There are 8 crystals that contain iodine to choose from. The aim is a volume per atom of 30.8 Å³, within 1.0 Å³. Candidates are calculated one after the other with PBE+D3(BJ) in CP2K 2026.2. The table below lists the mean atomic mass of each candidate. These values are already known.

```
candidate,structure,mean atomic mass (u)
Cs2InAgI6,Fm-3m,125
CsI,rock salt,130
Cu2PI,P3m1,71
Bi4S4ICl3,Pm,100
RbI,rock salt,106
AgI,P4/nmm,117
BaPbIClF2,Pm,91
Cs2AgSbI6,P4/mmm,126
```

Among crystals that contain iodine, a higher mean atomic mass mostly goes with a larger volume per atom. Earlier results show this. We use it to choose the next candidate. We start with Cu2PI. The calculation gives 21.6 Å³. This result is too low. A crystal with a higher mean atomic mass is tried next. That is BaPbIClF2, with a mean atomic mass of 91 u. It gives 25.4 Å³. Drawing a straight line through the two latest results gives a mean atomic mass of about 119 u. The nearest candidate left is AgI, with a mean atomic mass of 117 u. Its result is 30.3 Å³. The result lies within the tolerance. So this is the crystal sought.